For NiCu9Pt2 (Cmmm), we look for the biaxial strain in the (001) plane at which the density equals 11.781 g/cm³ within a tolerance of 0.008 g/cm³. The answer is found by running PBEsol calculations in the unnamed code at several settings. Calculations in this data set can be run only at 0, +1.5, +3 and +4.5 %, and no intermediate settings are available.

Starting at 0 %, the value obtained is 11.848 g/cm³. The value so far was too high, and since stretching a crystal usually lowers its density, the search moved to +3 %, which gave 11.723 g/cm³. A straight line through the last two runs reaches the target at about +1.6 %. The nearest available setting is +1.5 %, and the run there gives 11.779 g/cm³. This meets the target of 11.781 g/cm³ within the tolerance, and the search stopped after three runs in total.